This search looks among 13 crystals that contain aluminium for a minimum direct gap of 5.09 eV within 0.20 eV. Each candidate is calculated in turn with AM05 in VASP. As input, the calculations used structures previously relaxed with PBE. The table gives the known mean atomic mass of every candidate.

| candidate | structure | mean atomic mass (u) |
|---|---|---|
| Al3In2N5 | R-3m | 38.06 |
| ScAlO3 | R3c | 23.99 |
| ScAlN2 | P3m1 | 24.99 |
| Al2O3 | R-3c | 20.39 |
| AlIn4P5 | Imm2 | 64.11 |
| TaAlO4 | P-4m2 | 45.32 |
| TaAlO4 | I4_1md | 45.32 |
| Al4GaAs5 | Imm2 | 55.23 |
| Al2GaAs2P | Cm | 50.75 |
| AlIn2Cu3O6 | C2/m | 45.27 |
| AlIn5P6 | Cm | 65.58 |
| AlN | wurtzite | 20.49 |
| Cs3AlF6 | Fm-3m | 53.97 |

Guiding the choice is a rule from earlier results for crystals that contain aluminium: as mean atomic mass rises, minimum direct gap mostly falls.

The first candidate is TaAlO4 (I4_1md), with a minimum direct gap of 2.55 eV. Too low. Next is AlN, whose mean atomic mass of 20.49 u is lower, with a result of 4.04 eV. The value lies below the target. A candidate with a lower mean atomic mass is needed. Al2O3, at 20.39 u, gives 5.80 eV. After three runs, the search has not found the wanted crystal. The results so far, together with the rule that guided the search, place its mean atomic mass between 20.39 u and 20.49 u, yet none of the untried candidates falls in that range. The closest result came from Al2O3, with 5.80 eV.